The question is which of the 10 films that contain selenium reaches an ionisation energy of 6.24 eV within 0.10 eV. Each candidate gets its own calculation with r2SCAN in GPAW. Earlier calculations give the band gap for each candidate. They are listed below.

| candidate | crystal structure | film | band gap (eV) |
|---|---|---|---|
| LiGaSe2(110) | I-42d | 4.2 Å | 3.019 |
| CaSe(001) | rock salt | 8.8 Å | 2.749 |
| Zn3SeS2(11-20) | P3m1 | 7.7 Å | 2.793 |
| MgCdSe2(11-20) | R-3m | 3.9 Å | 1.685 |
| KHgSe(001) | C2/m | 14.5 Å | 1.122 |
| NaCuSe(100) | P4/nmm | 8.1 Å | 0.665 |
| InAgSe2(110) | I-42d | 4.3 Å | 2.228 |
| Na4SeS(101) | P4/mmm | 11.5 Å | 2.768 |
| Mg2SeS(100) | Pmmn | 7.5 Å | 2.174 |
| Cd3Se2S(010) | Cmc2_1 | 7.4 Å | 1.800 |

The candidates are films that contain selenium. In earlier results for such crystals, a larger band gap mostly went with a higher ionisation energy. This rule guides the search. The first candidate is Na4SeS(101). Its ionisation energy comes out at 4.15 eV. The value is too low. So the next pick is LiGaSe2(110), whose band gap is larger, at 3.019 eV. It gives 6.38 eV. Joining the last two results with a straight line gives a target band gap of about 3.003 eV. Next is Zn3SeS2(11-20), the closest left at 2.793 eV. It gives 6.20 eV. This crystal is the one sought. No further candidates need checking.